I ask at which share of Sb replaced by P the longitudinal speed of sound of YSb (rock salt) reaches 4.3 km/s, within 0.1 km/s, and answer it with PBEsol calculations in VASP 6.6.1. For this question I am restricted to runs at 0, 25, 50, 75 and 100 %.

Beginning with 100 %, I get 6.2 km/s. The first run used a setting at one end of the available range, and its result was too high. Only the settings on one side of it are left, so I run 75 % next. It gives 5.6 km/s. From the last two runs, a straight line points to about 21 %. At 25 %, the nearest available setting, the result is 4.7 km/s. On a straight line through the last two runs the target lies at about 3 %, so I go to 0 %, the nearest setting on offer. It gives 4.3 km/s. With this value inside the tolerance, the search is complete after four runs.